The target is a density of 20.069 g/cm³ for Pt (fcc), with a tolerance of 0.400 g/cm³. The setting varied is share of Pt replaced by Pd, and each point is calculated with WC in SIESTA 5.4.2. Runs are restricted to 0, 25, 50, 75 and 100 %, with no intermediate settings possible.

A first calculation at 50 % returns 16.878 g/cm³.
The value is too low, but a single point gives no direction. At 0 % the result is 21.335 g/cm³.
By a linear estimate, the target lies at about 14 %. The next run uses 25 %, the nearest available, and gives 19.155 g/cm³.
No setting meets the target. Adjacent settings 0 % and 25 % give results on either side of 20.069 g/cm³, neither within the tolerance. With 19.155 g/cm³, 25 % is the closer of the two. A linear estimate between them places the target at about 15 %.